Using PBEsol in GPAW, I searched for the pressure at which Zn3GeO4 (Cm) has a lattice parameter b of 5.321 Å, to within 0.005 Å. The available runs cover 0, 2, 4, 6 and 8 GPa and nothing in between.

At 0 GPa the result is 5.398 Å. With the value too high, I used what is known from physics: pressure usually shortens the lattice parameters. That pointed me to 2 GPa, and the run gave 5.368 Å. A straight line through the last two runs reaches the target at about 5.1 GPa. The nearest setting available is 6 GPa, which gives 5.321 Å. This result meets the target within the tolerance, and three runs were enough.